Screening crystals of three elements by volume per atom

Target: a volume per atom of 15.6 Å³, tolerance 0.5 Å³, among 13 crystals of three elements. The calculations use r2SCAN in VASP and treat one candidate at a time.

The table gives the known mean atomic mass of each candidate.

| candidate | mean atomic mass (u) |
|---|---|
| Ru2Bi2O7 (Fd-3m) | 67 |
| Nb2VN3 (P-62m) | 46 |
| GaAlN2 (Pca2_1) | 31 |
| CsPbI3 (Pnma) | 144 |
| Au4TeSe5 (I4/m) | 131 |
| Ti3Mo2N5 (I4/mmm) | 41 |
| Hf3GeO8 (P-4m2) | 61 |
| ZnGe2O5 (P-1) | 36 |
| AlMoO4 (Cmmm) | 31 |
| NbCrMo (Imma) | 80 |
| Zn2SeS (R-3m) | 60 |
| CoSiGe (P4/nmm) | 53 |
| ZnHgO2 (I4_1/amd) | 74 |

Among crystals of three elements, earlier results show that a higher mean atomic mass mostly goes with a larger volume per atom. This guides the choice.

1. For Nb2VN3, the first candidate, the calculation gives 10.2 Å³.
2. The value is too low. Next comes Ru2Bi2O7, with a higher mean atomic mass of 67 u, and it gives 12.4 Å³.
3. That is too low, so the next candidate has a higher mean atomic mass: NbCrMo, at 80 u. It gives 15.4 Å³.

This crystal is the one the search looks for, and the search ends after three runs.